Using MACE-MPA-0 in MACE, we calculate the maximum zone-centre phonon frequency without LO shift of 10 crystals that contain iron one at a time until we find one that reaches 192.29 cm⁻¹ within 3.00 cm⁻¹.

Earlier calculations provide the mean nearest-neighbour distance for each of the candidates, and we collect these values in the table that follows.

| candidate | mean nearest-neighbour distance (Å) |
|---|---|
| FeCo3Ni3Pt (P4mm) | 2.5176 |
| Sr3Fe2CuO6 (P4/mmm) | 2.1744 |
| FeCo2Pt2 (I4/mmm) | 2.5258 |
| Fe4Co3Pt (P4/mmm) | 2.4966 |
| YZrFe2Co2 (Imm2) | 2.6231 |
| Fe2Co2Au3Pt (P4mm) | 2.5906 |
| Fe3Pb (Fm-3m) | 2.6735 |
| Fe2CoPt (P4mm) | 2.5420 |
| FePd2Rh (Heusler) | 2.6864 |
| Fe4HgPb (P-6m2) | 2.5731 |

For crystals that contain iron, earlier results suggest that the mean nearest-neighbour distance and the maximum zone-centre phonon frequency without LO shift tend to move in opposite directions: a larger mean nearest-neighbour distance mostly comes with a lower maximum zone-centre phonon frequency without LO shift. This helps us choose among the candidates.

Beginning with YZrFe2Co2, we find a maximum zone-centre phonon frequency without LO shift of 247.52 cm⁻¹.

This is too high, so a crystal with a larger mean nearest-neighbour distance is chosen next: FePd2Rh, with a mean nearest-neighbour distance of 2.6864 Å. It gives 176.04 cm⁻¹.

If we draw a straight line through the last two results, the target falls at a mean nearest-neighbour distance of roughly 2.6720 Å. The closest remaining candidate is Fe3Pb, at 2.6735 Å, which yields 190.87 cm⁻¹.

This crystal thus meets the target of 192.29 cm⁻¹ within the tolerance, and the search is complete after three runs.